To find a crystal with a density of states near the Fermi level of 1.00 states/eV per atom (within 0.02 states/eV per atom) among 8 crystals of space group Pm-3n, I ran optB86b-vdW calculations in VASP, one candidate after another. Earlier calculations already give us the mean nearest-neighbour distance for every candidate, listed here:

\begin{tabular}{lr}
\hline
candidate & mean nearest-neighbour distance (Å) \\
\hline
LiTa3 & 2.6462 \\
Ta & 2.7176 \\
V3Si & 2.4063 \\
V3Ge & 2.4341 \\
OsMo3 & 2.5585 \\
V & 2.4443 \\
V3Sn & 2.5353 \\
Ta3Au & 2.6808 \\
\hline
\end{tabular}

Earlier results for crystals of space group Pm-3n show that those with a larger mean nearest-neighbour distance mostly have a lower density of states near the Fermi level, and I used that to guide the choice.

I started with V3Si, which came out at 1.52 states/eV per atom. Since the result is above the target, I picked Ta, whose mean nearest-neighbour distance is larger, at 2.7176 Å. It came out at 1.00 states/eV per atom. So this is the crystal in question, and the search ended after two runs.